Using the unnamed code at the r2SCAN level, we searched for the share of Se replaced by S giving YbSe (rock salt) a maximum zone-centre vibration frequency of 273.4 cm⁻¹, within 5.0 cm⁻¹. Only 0, 25, 50, 75 and 100 % can be used as settings for the runs.

The run at 75 % comes out at 251.7 cm⁻¹. The value is below the target. With only one point the direction is unclear, so a second run at 50 % was made, giving 231.2 cm⁻¹. This went in the wrong direction. Turning to the other side, the run at 100 % gives 274.9 cm⁻¹. This is close enough to 273.4 cm⁻¹, and the search ends after three runs. By interpolation, the value 273.4 cm⁻¹ itself lies at about 98.4 %.